We want the Fermi velocity of TaMo (Cmmm) to come to 6.43 ×10⁵ m/s, within 0.01 ×10⁵ m/s, by changing the biaxial strain in the (100) plane. Calculations with PBE in VASP show when it does. Keep in mind that runs can be done at 0, +0.75, +1.5 and +2.25 % and nowhere in between.

We start at 0 % and get 6.45 ×10⁵ m/s.

The first result, taken at an end of the range, was too high. That leaves settings on one side only, so we go on with +0.75 %, which yields 6.43 ×10⁵ m/s. The result is within the tolerance, so no more runs are needed. The search took two runs.